I tried to determine the strain along [001] under uniaxial stress at which Al4Sb2AsP (Cm) reaches a uniaxial stress of -1.5 GPa, allowing a deviation of 0.3 GPa. All runs were done with r2SCAN in VASP. My calculations are limited to the settings -3, -1.5, +1.5 and +3 %.

The first calculation was at +1.5 %, and the result was 1.5 GPa. Because more stretching needs more tensile stress, and my value was too high, I tried -1.5 % next and obtained -1.5 GPa. Since this lies within the tolerance, I took it as the final result and stopped.